### Finding a prescribed formation energy within crystals that contain zirconium

We look among 12 crystals that contain zirconium for one with a formation energy of -0.85 eV/atom, within 0.09 eV/atom. The candidates are calculated one after the other with PBEsol, using Quantum ESPRESSO 7.5. Previous calculations provide the mean nearest-neighbour distance of each candidate, and the table below gathers them together.

| candidate | structure | mean nearest-neighbour distance (Å) |
|---|---|---|
| Ba3ZrHf2O9 | P4/mmm | 2.2523 |
| ZrHfS4 | I4_1/a | 2.4883 |
| Zr4Nb2C3N3 | P3m1 | 2.2560 |
| BaZr2SnO6 | P4/mmm | 2.2442 |
| ZrHfAlN3 | P3m1 | 2.1440 |
| Zr2Ru3MoSi3 | Amm2 | 2.5149 |
| ZrCuSi2 | P4/nmm | 2.5277 |
| Zr2CO | R-3m | 2.2841 |
| ZrWN2 | P-3m1 | 2.2060 |
| ScZrPt4 | F-43m | 2.7724 |
| ZrTi2NbSi8 | Amm2 | 2.5105 |
| Zr3Hf | P-6m2 | 3.1271 |

Since earlier results for crystals that contain zirconium show the formation energy mostly to be higher when the mean nearest-neighbour distance is larger, the candidates are chosen with this in mind.

For the first candidate, Zr2CO, the formation energy comes out at -1.91 eV/atom.

The result is below the target. We therefore move to a larger mean nearest-neighbour distance and take ZrCuSi2 (2.5277 Å), which gives -0.62 eV/atom.

The last two results, taken on a straight line, point to a mean nearest-neighbour distance of about 2.4843 Å. We therefore take ZrHfS4, whose mean nearest-neighbour distance of 2.4883 Å is nearest, and obtain -1.42 eV/atom.

As the result lies below the target, the next choice is Zr2Ru3MoSi3, with a larger mean nearest-neighbour distance of 2.5149 Å. It gives -0.79 eV/atom.

The result for Zr2Ru3MoSi3 is -0.79 eV/atom, which meets the target of -0.85 eV/atom. This took four runs.